We look for an effective electron mass of 1.365 mₑ, to within 0.050 mₑ, among 12 crystals of space group Pc, calculating the candidates one by one with PBEsol in VASP 6.6.1.

Earlier calculations provide the band gap of every candidate. We collect them in the following table.

```json
[
  {"candidate": "AlGaAg2O4", "band gap (eV)": 0.46},
  {"candidate": "TaSbO4", "band gap (eV)": 2.07},
  {"candidate": "Na2BeSiO4", "band gap (eV)": 4.52},
  {"candidate": "Pt2GeCO2", "band gap (eV)": 0.60},
  {"candidate": "Al3InO6", "band gap (eV)": 3.48},
  {"candidate": "KH2Br2ClO", "band gap (eV)": 2.34},
  {"candidate": "NaIn2AgSe4", "band gap (eV)": 0.37},
  {"candidate": "AlGaCu2Te4", "band gap (eV)": 0.52},
  {"candidate": "ZrGeO4", "band gap (eV)": 3.55},
  {"candidate": "Sc3InO6", "band gap (eV)": 3.74},
  {"candidate": "AlGaInAs3", "band gap (eV)": 0.46},
  {"candidate": "Ga4SnSe7", "band gap (eV)": 1.65}
]
```

For crystals of space group Pc, earlier results suggest that the effective electron mass is mostly larger where the band gap is larger. We let this guide the search. We start with KH2Br2ClO, which gives 1.767 mₑ. To bring the result down, we choose Ga4SnSe7, whose band gap is smaller at 1.65 eV. The calculation gives 0.247 mₑ. The straight line through the last two results meets the target at a band gap of about 2.16 eV, so TaSbO4, with 2.07 eV, comes next. It gives 1.390 mₑ. The value agrees with the target within the tolerance, and the search is complete after three runs.